The question was at which biaxial strain in the (001) plane the band gap of LiLaSb2O7 (I-4m2) would reach 0.93 eV, within 0.03 eV, and we answered it with SCAN calculations in VASP. Before any of this, the crystal structures had been relaxed with LDA. Only the settings -4.5, -3, -1.5 and 0 % are admissible for the calculations.

The first run, at -3 %, gave 1.14 eV. The value was above the target, but a single point did not show the direction, so we tried 0 % next and got 0.76 eV.

Joining the last two results with a straight line pointed to about -1.3 % for the target. The run at -1.5 %, the nearest available setting, gave 0.93 eV. That landed within the tolerance, which ended the search.

The table below lists every run described above, in the order they were made.

```json
[
  {"strain (%)": -3, "band gap (eV)": 1.14},
  {"strain (%)": 0, "band gap (eV)": 0.76},
  {"strain (%)": -1.5, "band gap (eV)": 0.93}
]
```